## Finding the biaxial strain in the (010) plane at which TiTa5Ru6 (P2/m) has the required volume per atom

This section looks for the biaxial strain in the (010) plane at which the volume per atom of TiTa5Ru6 (P2/m) is 15.24 Å³, within 0.02 Å³. All runs use r2SCAN in VASP 6.6.1. The accessible settings are limited to -3, -2, -1 and 0 %, and no intermediate values can be run.

Starting at 0 %, the result is 15.56 Å³. It is known that stretching a crystal usually gives it more volume. With the current value too high, the search moves to −2 %, and the run returns 15.24 Å³. The search is complete, since this value is within the tolerance.